The aim is to find the pressure that brings the mean nearest-neighbour distance of K3NaCu4Mo4N8 (I-4m2) to 2.1102 Å, within a tolerance of 0.0020 Å. The calculations are carried out with PET-OMAD-S in UPET. No settings other than 0, 1.5, 3, 4.5 and 6 GPa could be computed in this series.

At 0 GPa, the result was 2.1455 Å. Given that pressure usually brings the atoms closer together, a value that is too high indicates on which side the next setting should lie. Accordingly, 3 GPa was chosen and gave 2.1267 Å. A linear estimate from the last two results places the target near 5.6 GPa. The run at 6 GPa, the closest setting available, gave 2.1109 Å. The result agrees with the target of 2.1102 Å within the tolerance, so no further runs are needed. The search took three runs.